**Finding a crystal with a chosen band gap among crystals of three elements**

Among 9 crystals of three elements, one with a band gap of 1.0 eV (tolerance 0.2 eV) is sought. Candidates are calculated one after the other with revPBE+D3(BJ) in Quantum ESPRESSO 7.5. Before these calculations, all structures were relaxed with PBEsol. To guide the choice, the table below gives the known mean atomic mass of every candidate.

| candidate | structure | mean atomic mass (u) |
|---|---|---|
| AlPO4 | P2_1 | 20.33 |
| Li2HCl | R-3m | 12.58 |
| In2AsP | Pmn2_1 | 83.88 |
| Ga2SbP | R3m | 73.05 |
| LiSbF6 | R-3 | 30.34 |
| MgGeN2 | R3m | 31.24 |
| Al2AsP | Pmn2_1 | 39.96 |
| Au3AsS3 | R3c | 108.86 |
| Ga2AsP | Pmn2_1 | 61.34 |

Earlier results for crystals of three elements show that those with a higher mean atomic mass mostly have a smaller band gap. This guides the choice of the next candidate. A first calculation, for AlPO4, yields 5.7 eV. To bring the value down, we go to a higher mean atomic mass. The candidate In2AsP, at 83.88 u, gives 0.2 eV. A straight line through the last two results places the target at a mean atomic mass of about 74.64 u. The closest remaining candidate is Ga2SbP (73.05 u), which gives 0.0 eV. Against expectation, the result for Ga2SbP is further off. The mean atomic mass is only a rough guide, and the search proceeds. Since the value is too low, the next candidate is Ga2AsP, with a lower mean atomic mass of 61.34 u. Its result is 1.0 eV. It matches the target of 1.0 eV within the tolerance, and the search stops after four runs.